Which biaxial strain in the (001) plane gives MgZn5O6 (Cm) a volume per atom of 11.609 Å³, to within 0.020 Å³? This is determined by calculations with rigid-ion Morse in LAMMPS 22 Jul 2025. The choice of setting is restricted to -1.6, -0.8, 0, +0.8 and +1.6 %.

A first calculation at 0 % yields 11.700 Å³. Because stretching a crystal usually gives it more volume, a value that is too high calls for a move toward -0.8 %. That run gives 11.622 Å³. This matches the target within tolerance. Two runs in total.